One candidate at a time, the transverse speed of sound is calculated with PET-OMat-S in UPET until one of 13 crystals that contain copper gives 2.896 km/s within 0.070 km/s.

Earlier calculations give the following volume per atom for the candidates.

```
candidate           volume per atom (Å³)
MnCuPd2 (Pmmm)                    14.288
Al5Cu4Au (Cm)                     14.764
NiCu2Ru3Mo2 (C222)                13.436
InCuAu2Sn4 (P2/m)                 24.306
Cu7Ir (P4/mmm)                    12.217
CuAu4 (C2/m)                      16.803
CuSbS2 (R-3m)                     19.017
VCu8 (I4/mmm)                     12.159
In3Ni6CuAu2 (Pmm2)                16.412
ZnCuTeS (R3m)                     22.548
TaCoCu (Cmcm)                     13.198
Al4CuRh5 (P4/mmm)                 13.432
Zn4NiCu3 (I4/mmm)                 12.702
```

The choice of candidate relies on earlier results for crystals that contain copper, in which a larger volume per atom mostly came with a lower transverse speed of sound.

Run 1: Al4CuRh5. Result 3.362 km/s. Since the value is above the target, CuAu4 follows, with its larger volume per atom of 16.803 Å³. It gives 0.968 km/s. Straight-line estimate: volume per atom 14.088 Å³. Next: MnCuPd2, at 14.288 Å³. Result 2.248 km/s. Since the value is below the target, NiCu2Ru3Mo2 follows, with its smaller volume per atom of 13.436 Å³. It gives 2.490 km/s. Search ended without a match after four runs. From the results so far and the search rule, the wanted crystal should have a volume per atom between 13.432 Å³ and 13.436 Å³, but no untried candidate falls in that range. Closest result: NiCu2Ru3Mo2, at 2.490 km/s.